This search concerns AlIr (CsCl type). We want its mean nearest-neighbour distance to come to 2.5552 Å, within 0.0009 Å, by choosing the pressure. Each setting is calculated with LDA in SIESTA. The calculations can be done only at 0, 1.5, 3 and 6 GPa.

The first run is at 0 GPa. It gives 2.5736 Å. The result so far is too high. We know that pressure usually brings the atoms closer together. So the next run uses 3 GPa. It gives 2.5642 Å.

A straight line through the last two runs reaches the target at about 5.9 GPa. The nearest available setting is 6 GPa. It gives 2.5552 Å. The result agrees with 2.5552 Å within the tolerance. The search ends after three runs.

Here are all of these runs in one table. The first row is the earliest run.

```
pressure (GPa)  mean nearest-neighbour distance (Å)
0                                            2.5736
3                                            2.5642
6                                            2.5552
```